Target: a band gap of 1.066 eV for Y3Al2GaIn2N8 (Cm), within 0.008 eV. Setting varied: strain along [100] under uniaxial stress. Method: LDA in CP2K. Structural relaxation was done separately, with PBEsol, ahead of the calculations reported here. For this question, the choice is limited to -2.4, -1.2, 0, +1.2 and +2.4 %, since those are the only settings at which runs are possible.

A first calculation at -1.2 % returns 1.220 eV. Since the value is too high and one run says nothing about direction, we add a run at -2.4 %, which yields 1.233 eV. That moved away from the target. We switch to the other side and run at 0 %, which gives 1.201 eV. The last step went the right way but not far enough. Going further, to +1.2 %, gives 1.141 eV. The last two runs suggest, by a straight line, a setting of about +2.7 %. At +2.4 %, the closest available, the result is 1.066 eV. That result is close enough to the target, and the search ends.